The mean nearest-neighbour distance of BN (single layer) was calculated with LAMMPS 22 Jul 2025 at the Tersoff level for several values of the biaxial strain in its plane, until a value of 1.4774 Å was reached within 0.0020 Å. No runs are possible at settings other than 0, +0.8, +1.6 and +2.4 %.

The search was started at 0 %, where 1.4421 Å was found. The value obtained so far was too low. Since stretching a crystal usually moves its atoms apart, the search moved to +0.8 %, which gave 1.4537 Å.

A linear estimate from the previous two runs suggests +2.43 %. Accordingly, +2.4 % was chosen as the nearest available setting, yielding 1.4768 Å. Agreement within the tolerance was thereby reached after three runs, and the search was ended.

All runs described above are listed in the following table in the order in which they were performed.

| strain (%) | mean nearest-neighbour distance (Å) |
|---|---|
| 0 | 1.4421 |
| 0.8 | 1.4537 |
| 2.4 | 1.4768 |